**Finding the biaxial strain in the (001) plane at which TiSi2C3 (I-4m2) reaches a chosen strain normal to the plane**

The aim here is to find the biaxial strain in the (001) plane at which the strain normal to the plane of TiSi2C3 (I-4m2) reaches 1.7 %, within 0.2 %. This is done with calculations using LDA in GPAW. No settings other than -2, -1, +1 and +2 % can be used in the calculations.

A first run is made at +2 %, and it gives -1.8 %. At this stage the value is too low. Since a crystal that is stretched in a plane usually gets thinner across it, the search moved to +1 %, and the calculation there gave -0.9 %. Drawing a straight line through the last two results puts the target at about -1.9 %. The closest available setting is -2 %, and there the value is 1.7 %. The result is within the tolerance, so the search is complete after three runs.